A wanted formation energy among crystals of space group Cm

Which of 9 crystals of space group Cm has a formation energy of -0.48 eV/atom, within 0.01 eV/atom? Candidates are calculated one by one with PBE+D3(BJ) in VASP 6.6.1. Earlier calculations give the volume per atom of each candidate:

\begin{tabular}{lr}
\hline
candidate & volume per atom (Å³) \\
\hline
AlAgBr2Cl2 & 24.5 \\
Bi3Sb3Te6Se2S & 30.4 \\
GaInTeSe & 29.6 \\
Bi2Sb2As3Br3 & 28.2 \\
AlGaIn2Se6 & 26.7 \\
Ti2As3P2Br3 & 21.9 \\
AlInTeSe2 & 25.5 \\
Sb2Te2Se & 29.2 \\
In3Sb3Te4SeS4 & 26.7 \\
\hline
\end{tabular}

Among crystals of space group Cm, those with a larger volume per atom mostly have a higher formation energy, according to earlier results. The choice follows that.

Starting with Sb2Te2Se gives -0.12 eV/atom.

Too high. A crystal with a smaller volume per atom comes next: AlInTeSe2, at 25.5 Å³. It gives -0.48 eV/atom.

Done in two runs: this crystal is the one that was looked for.